Finding the pressure that gives YNbO4 (Cmmm) a target minimum direct gap

The question is at which pressure the minimum direct gap of YNbO4 (Cmmm) reaches 2.462 eV, within 0.007 eV. This is answered by calculations with PBE in CP2K. Structural relaxation was done separately with r2SCAN, and the relaxed structures were used as input. It should be kept in mind that calculations are possible at 0, 3, 6 and 12 GPa and at no other settings.

The first run, at 12 GPa, gives 2.569 eV. The first run was made at an extreme of the available settings, and its result was too high. Only settings on one side therefore remain, so 6 GPa was tried next. This gave 2.497 eV. A linear estimate from the last two runs puts the target at about 3.1 GPa. The closest setting available, 3 GPa, was used and gives 2.462 eV. The result is close enough to the target of 2.462 eV, and three runs were needed in total.

The runs are summarized in the following table, in chronological order.

| pressure (GPa) | minimum direct gap (eV) |
|---|---|
| 12 | 2.569 |
| 6 | 2.497 |
| 3 | 2.462 |